## Selection of a crystal with a given formation energy from a set of crystals that contain aluminium

Calculations with PBE in VASP are used to find, among 12 crystals that contain aluminium, a crystal whose formation energy equals −0.2197 eV/atom to within 0.0100 eV/atom. Only one candidate is calculated at a time.

For each candidate, the mean nearest-neighbour distance has been obtained in earlier calculations. These values are collected in the table below.

| candidate | mean nearest-neighbour distance (Å) |
|---|---|
| TiAlCoCu (P4mm) | 2.5229 |
| Al3InSb2AsP (Pmm2) | 2.5335 |
| Al5GaAs5P (P3m1) | 2.6277 |
| Sc2AlAg (F-43m) | 2.9554 |
| Al4In3As3P4 (R3m) | 2.4730 |
| AlIn2As2P (Cm) | 2.4860 |
| Al3B3AsP5 (Pmm2) | 2.1363 |
| Al2GaBSb4 (Pm) | 2.5031 |
| Al4InSb5 (R3m) | 2.7074 |
| AlWMo2N4 (Cm) | 1.9402 |
| Sc3AlInN5 (Cm) | 2.1813 |
| Al2CuAg (P-6m2) | 2.6338 |

Among crystals that contain aluminium, earlier results indicate that the formation energy is mostly higher where the mean nearest-neighbour distance is larger. This trend was used in selecting candidates.

The search is started with Sc2AlAg, which gives −0.0827 eV/atom.

As the value exceeds the target, a candidate with a smaller mean nearest-neighbour distance is chosen, namely Al4InSb5 (2.7074 Å), which yields −0.1432 eV/atom.

Based on a straight line through the last two values, the target lies at a mean nearest-neighbour distance of approximately 2.3938 Å. The closest candidate not yet calculated is Al4In3As3P4, at 2.4730 Å, and its result is −0.3815 eV/atom.

Assuming a linear relation between the last two points, the target corresponds to a mean nearest-neighbour distance of roughly 2.6322 Å. Among the candidates left, Al2CuAg is closest at 2.6338 Å, and it yields −0.0825 eV/atom.

A linear estimate from the two most recent results points to a mean nearest-neighbour distance of about 2.5600 Å. The nearest remaining candidate is Al3InSb2AsP, with 2.5335 Å, for which −0.2554 eV/atom is obtained.

This result is too low, so a crystal with a larger mean nearest-neighbour distance is taken next: Al5GaAs5P, with a mean nearest-neighbour distance of 2.6277 Å. It gives −0.2137 eV/atom.

As this value lies within the tolerance of the target, the search among the crystals was concluded with this candidate.